Identification of a crystal with a target band gap among crystals with the half-Heusler structure

Which of the 11 crystals with the half-Heusler structure has a band gap of 1.221 eV? A result within 0.050 eV is accepted, and the band gap is obtained for each candidate separately from PBEsol calculations in the unnamed plane-wave code.

The table below lists the formation energy of the candidates, taken from earlier calculations.

```
candidate  formation energy (eV/atom)
TiNiGe                        -0.7485
CeSO                          -2.1803
ThNiSn                        -0.7042
CeTeO                         -1.1563
ZrRuSi                        -0.4095
ZrPtGe                        -1.0341
ThPtSn                        -1.0608
ThPdSn                        -0.8876
NiSnC                          1.2148
MgHgBi                        -0.0381
WMoSi                          0.5360
```

Among crystals with the half-Heusler structure, a higher formation energy has mostly been found to go with a smaller band gap. The choice of candidates is guided accordingly.

A first calculation is made for WMoSi, giving 0.000 eV.

As the result is too low, CeSO is taken next, its formation energy of -2.1803 eV/atom being lower. The calculation gives 1.186 eV.

This result is within the tolerance of the target, so the search among the crystals is complete.